Identification of a crystal with a prescribed volume per atom among crystals of space group Cm that contain oxygen

A volume per atom of 14.69 Å³, within 0.10 Å³, is sought among 10 crystals of space group Cm that contain oxygen. For this purpose, the candidates are calculated individually with VASP at the PBE level. The candidates are listed below together with their mean atomic masses, which are known in advance.

```
candidate,mean atomic mass (u)
GaIn3O6,51
Al2WSnO8,40
Cd2CuGeO4,53
HfSiN2O,50
MgZn5O6,37
LuIn3O6,62
MgZnSi2O6,24
Mg2CdO3,35
Y2HfTiO7,47
Y2Sc2ZrHfO10,44
```

In earlier results for crystals of space group Cm that contain oxygen, the mean atomic mass and the volume per atom mostly increase together. This relation, limited to crystals of space group Cm that contain oxygen, served as a guide in the search.

1. A first calculation is performed for Al2WSnO8 and yields a volume per atom of 12.22 Å³.
2. A crystal with a higher mean atomic mass is required because the result lies below the target. Cd2CuGeO4, with a mean atomic mass of 53 u, is calculated next and gives 14.69 Å³.

This is within the tolerance of the target, 14.69 Å³, and this crystal is therefore identified as the one sought. The search ended after two runs.